At what pressure does BaLa2TiO6 (R32) arrive at a minimum direct gap of 4.57 eV, give or take 0.01 eV? The search below answers this with r2SCAN0 calculations in VASP. These calculations started from structures already relaxed with PBE. Runs are available at 0, 2, 4 and 8 GPa and at no other settings.

Starting at 0 GPa, the calculation returns 4.62 eV.

The search began at the edge of the range, where the result turned out too high. That narrowed the options to settings on one side only, and the following run, with 2 GPa, gives 4.57 eV. This is within the tolerance of the target value, so no further runs are needed.